The question considered here is which of 9 crystals of space group P6_3/mmc reaches a maximum zone-centre phonon frequency without LO shift of 469.1 cm⁻¹ to within 10.0 cm⁻¹. Calculations in SIESTA with vdW-DF-C09 address it, candidate by candidate.

Previous calculations have established the volume per atom of each candidate. The table below presents these values.

| candidate | volume per atom (Å³) |
|---|---|
| WSe2 | 20.33 |
| LaGaAu | 22.87 |
| SrGaSn | 27.82 |
| SrAuAs | 24.39 |
| WS2 | 17.44 |
| TaSe2 | 21.84 |
| MoS2 | 17.31 |
| SrInSn | 30.62 |
| WTe2 | 25.13 |

The choice of candidates draws on earlier results for crystals of space group P6_3/mmc, which indicate that a larger volume per atom mostly goes together with a lower maximum zone-centre phonon frequency without LO shift. As the first candidate, LaGaAu is calculated, yielding a maximum zone-centre phonon frequency without LO shift of 199.1 cm⁻¹. Since the result falls short of the target, the next candidate is chosen with a smaller volume per atom. This is MoS2, with a volume per atom of 17.31 Å³, and its calculation yields 468.4 cm⁻¹. With this result, the crystal sought has been found, the target of 469.1 cm⁻¹ having been met after two runs.